**How we picked a crystal by its maximum instantaneous d-shell moment from crystals that contain aluminium**

The search ran over 12 crystals that contain aluminium, looking for a maximum instantaneous d-shell moment of 1.547 μB within 0.020 μB. Candidates were calculated one after another with PBEsol+DMFT in w2dynamics. The geometries came from an earlier relaxation with r2SCAN. The calculations assume a paramagnet at 600 K. Earlier calculations had already given us the maximum lasting d-shell moment of all the candidates. They are listed here.

| candidate | structure | max. lasting moment of a d shell (μB) |
|---|---|---|
| TiAlCoRu | F-43m | 0.040 |
| Al8Pt7Ru | Pm-3m | 0.224 |
| Hf2Al3Rh | R-3m | 0.036 |
| Al3PtRu2 | Cmmm | 0.041 |
| MnAlCdAgO4 | I-4 | 4.811 |
| Al2Ru | Cmcm | 0.092 |
| V2AlC | R-3m | 0.214 |
| TiTaAlC | P6_3mc | 0.091 |
| Ti3NbAl12 | Im-3m | 0.180 |
| Al4Co2AgRu | I4/mmm | 0.169 |
| Al2CuRu | P4/mmm | 0.048 |
| NbAl6Mo | P4/mmm | 0.465 |

Among crystals that contain aluminium, earlier results showed a larger maximum lasting d-shell moment mostly going with a larger maximum instantaneous d-shell moment, and that guided which candidate we picked.

The search began with V2AlC, at 1.802 μB. It was too high, so we went for a crystal with a smaller maximum lasting d-shell moment. That was Hf2Al3Rh, at 0.036 μB, and it came out at 1.185 μB. The value was too low. Next came Ti3NbAl12, a crystal with a larger maximum lasting d-shell moment (0.180 μB), and it gave 1.728 μB. Since the result was above the target, we moved to a smaller maximum lasting d-shell moment and took TiAlCoRu (0.040 μB), which gave 1.543 μB. That matched the target of 1.547 μB, and the search ended after four runs.